We ask at which biaxial strain in the (110) plane the volume per atom of TaAs (I4_1md) reaches 18.22 Å³, within 0.08 Å³, and answer this with r2SCAN calculations in VASP 6.6.1. Calculations are available only at the following settings: -3, -1.5, 0, +1.5 and +3 %.

The search opens with a run at 0 %, which gives 17.40 Å³.

The current value is too low, and the physics offers a clear guide here: stretching a crystal usually gives it more volume. Following this, the search turns to +3 %, where the value is 18.23 Å³. This meets the target of 18.22 Å³ within the tolerance, which concludes the search after two runs.